We want the lattice parameter b of SrCaSi (Pnma) at 4.732 Å, within 0.008 Å. Calculations with PET-OMAD-S in UPET tell us which pressure achieves this. We restrict the search to 0, 2, 4 and 8 GPa, since these are the only settings at which a run is possible.

Our first setting is 0 GPa. It gives 4.888 Å. So far the result is too high. We know that pressure usually shortens the lattice parameters. This points us to 4 GPa, and the run there gives 4.784 Å. The direction is right and the step too short, so we continue to 8 GPa and obtain 4.734 Å. The result matches 4.732 Å within the tolerance, which ends the search.